### The pressure at which CdGeBr2O2 (Pmm2) attains a given mean nearest-neighbour distance

The question is at which pressure the mean nearest-neighbour distance of CdGeBr2O2 (Pmm2) reaches 2.1796 Å, within 0.0020 Å. Calculations with PBE+D3(BJ) in VASP provide the answer. Calculations are available only at 0, 1.5, 3 and 6 GPa, so the search is confined to these settings.

A first run at 6 GPa produces 2.1609 Å.

It is known that pressure usually brings the atoms closer together. As the result so far was too low, the search continued with 3 GPa, yielding 2.1782 Å. This is close enough to the target of 2.1796 Å, and the search ended after two runs.